Among 11 crystals of four elements, a crystal is sought whose elastic constant C12 lies within 6 GPa of 61 GPa. The elastic constant C12 is obtained candidate by candidate from PET-OMat-S calculations in UPET.

The mean nearest-neighbour distance of each candidate is known from earlier calculations and is listed below.

```
candidate    structure  mean nearest-neighbour distance (Å)
HfNb2CN2          P3m1                                 2.24
Ti2TaWN2          P4mm                                 2.19
YTaBe2Si2        P-3m1                                 2.38
MnFe6CoPt2        P4mm                                 2.51
GeSn2Te2Se       P-3m1                                 3.03
PrAlSO2         P4/mmm                                 2.19
TaNbCr2C2         P3m1                                 2.05
K3NaCuCl6         R-3m                                 2.69
Li2MgSiGe2         R3m                                 2.56
Cs2ZrFe3F12       R-3m                                 2.16
Li4InAuGe2        R-3m                                 2.68
```

Among crystals of four elements, earlier results indicate that a larger mean nearest-neighbour distance mostly goes with a lower elastic constant C12. The selection of candidates is guided accordingly.

The search started from TaNbCr2C2, for which the calculated elastic constant C12 is 130 GPa. Since the value exceeds the target, the next candidate was chosen with a larger mean nearest-neighbour distance. This is YTaBe2Si2, at 2.38 Å, and the result was 57 GPa. This identifies the crystal sought, and no further candidates need to be examined.